Which of 9 crystals that contain magnesium had a longitudinal speed of sound of 4.47 km/s, within 0.10 km/s? To find out, we calculated the longitudinal speed of sound of one candidate at a time, using PBE in the unnamed code. For each candidate, the mean nearest-neighbour distance was available from earlier calculations, and we gathered these values into the table below.

```json
[
  {"candidate": "Mg3CdSeS3 (Amm2)", "mean nearest-neighbour distance (Å)": 2.50},
  {"candidate": "MgMnS2 (P-4m2)", "mean nearest-neighbour distance (Å)": 2.41},
  {"candidate": "Li2MgBi (P4/mmm)", "mean nearest-neighbour distance (Å)": 3.10},
  {"candidate": "Mg2HfSnO6 (R3)", "mean nearest-neighbour distance (Å)": 2.05},
  {"candidate": "Mg2SnSe3 (P-3m1)", "mean nearest-neighbour distance (Å)": 2.82},
  {"candidate": "MgGe2O5 (Cmcm)", "mean nearest-neighbour distance (Å)": 1.89},
  {"candidate": "Mg2Zn3CdO6 (C2)", "mean nearest-neighbour distance (Å)": 2.01},
  {"candidate": "MgO (rock salt)", "mean nearest-neighbour distance (Å)": 2.13},
  {"candidate": "Mg4TeSe3 (R3m)", "mean nearest-neighbour distance (Å)": 2.62}
]
```

Among crystals that contain magnesium, a larger mean nearest-neighbour distance had mostly gone together with a lower longitudinal speed of sound in earlier results. This pattern helped us decide which candidate to try.

The search started with MgO. The calculation gave 9.37 km/s.

Too high. We moved to a crystal with a larger mean nearest-neighbour distance and chose Mg2SnSe3, at 2.82 Å. Its result was 4.53 km/s.

This was the crystal we had been looking for, so the search stopped here.